HfTiN2Cl2 (P2_1/m) and its volume per atom: a scan of share of Cl replaced by Br

Runs with PBE+D3(BJ) in GPAW 26.7.0 are used to determine the share of Cl replaced by Br at which HfTiN2Cl2 (P2_1/m) has a volume per atom of 19.704 Å³, within 0.090 Å³. Runs can be carried out at 0, 25, 50, 75 and 100 %, and nowhere in between.

Starting at 25 %, the result is 18.479 Å³. The value is below the target. One run alone does not indicate the direction, so a second is made at 0 %, giving 17.937 Å³.

A straight line through the last two runs reaches the target at about 82 %. The nearest available setting is 75 %, which gives 19.205 Å³. Continuing in the same direction, the next run at 100 % gives 19.657 Å³. As this is within the tolerance around the target, the search ends.